Calculations with GFN1-xTB in tblite were made to find at which strain along [110] under uniaxial stress the volume per atom of Ga4AsP3 (P-43m) would come to 22.549 Å³, with a tolerance of 0.030 Å³. No settings other than -2.4, -1.2, 0, +1.2 and +2.4 % could be used for the runs.

The search began at +2.4 %, where the value came out at 23.082 Å³. So far the result had been too high. It is known that stretching a crystal usually gives it more volume. The search therefore moved to 0 %, and this gave 22.823 Å³. A straight line through the two most recent runs met the target at roughly -2.5 %. Since -2.4 % was the nearest available setting, it was taken next. It gave 22.547 Å³. The result was therefore close enough to the target of 22.549 Å³, and no further runs were made.

The entries in the table below follow the sequence in which the calculations were performed.

| strain (%) | volume per atom (Å³) |
|---|---|
| 2.4 | 23.082 |
| 0 | 22.823 |
| -2.4 | 22.547 |